The aim is the strain along [100] under uniaxial stress at which ScGaN2 (P4/mmm) has a mean nearest-neighbour distance of 2.1930 Å (tolerance 0.0010 Å). Runs were done with r2SCAN in VASP. There are no runs outside -2.4, -1.6, -0.8 and 0 %, so intermediate settings cannot be checked.

First run, at -0.8 %: 2.1849 Å.

Current result: too low. Stretching a crystal usually moves its atoms apart, so the correction points one way, and 0 % is the next run. It gives 2.1933 Å. That is close enough to 2.1930 Å to be within the tolerance, so no further runs are needed.